Target: surface energy of 3.5 J/m², tolerance 0.1 J/m², among 9 films with (10-10) faces. Surface energy is computed per candidate, using PBEsol in VASP 6.6.1. Earlier calculations supply mean nearest-neighbour distance for all candidates, listed below.

```
candidate        crystal structure    film  mean nearest-neighbour distance (Å)
ZnAl2(10-10)             CdI2 type   7.3 Å                                2.658
Ta2NbN3(10-10)               P-62m  18.0 Å                                2.055
Hf3Sb2S3(10-10)              P-62m   6.2 Å                                2.472
LiAgCl2(10-10)                R-3m   4.3 Å                                2.431
Al(10-10)                      hcp   7.4 Å                                2.825
Mg(10-10)                      hcp  11.0 Å                                3.104
ZnNiSn2(10-10)               P-3m1  10.8 Å                                2.526
LaZnNi(10-10)                P-62m  12.3 Å                                2.656
TiWN2(10-10)                 P-3m1   7.3 Å                                2.071
```

Earlier results on films with (10-10) faces show a trend: where mean nearest-neighbour distance is larger, surface energy is mostly lower. Candidates are chosen with this in mind.

1. First candidate: ZnNiSn2(10-10). Surface energy: 0.9 J/m².
2. Result too low. Next candidate Ta2NbN3(10-10), mean nearest-neighbour distance 2.055 Å, smaller than before. Result 3.5 J/m².

Match found after two runs: this is the crystal that was sought.